Using the unnamed code with PBEsol, runs at several settings were made to find the share of In replaced by Sc at which the Young's modulus of InCuO2 (R-3m) is 104.0 GPa, within 0.8 GPa. Only the settings 0, 33.3, 66.7 and 100 % were available for the runs.

A first run was made at 66.7 % and gave 111.6 GPa. This value is higher than the target, and to find out which way to go a second run was made at 0 %, which gives 101.8 GPa. The target lies between the results at 0 % and 66.7 %, so the next run was made at 33.3 %, between the two, and it gives 103.7 GPa. Since this result lies within the tolerance, the search was complete after three runs.